At which share of Li replaced by Na does the volume per atom of LiCl (rock salt) come to 17.9 Å³, within 0.3 Å³? This is found out here by a series of calculations with PBEsol, carried out in VASP. Runs are restricted to a fixed set of settings, namely 0, 25, 50, 75 and 100 %.

The first run is made at 50 %, and a value of 19.4 Å³ is obtained. So far the value is too high. One run is not enough to show which way to go, so the calculation is repeated at 100 %, giving 22.0 Å³. A straight line through the last two runs reaches the target at about 21 %. The nearest setting available is 25 %, where 17.9 Å³ is obtained. This is within the tolerance, so the search is complete.

All runs described above are listed in the table below, in the order in which they were made.

```
share replaced (%),volume per atom (Å³)
50,19.4
100,22.0
25,17.9
```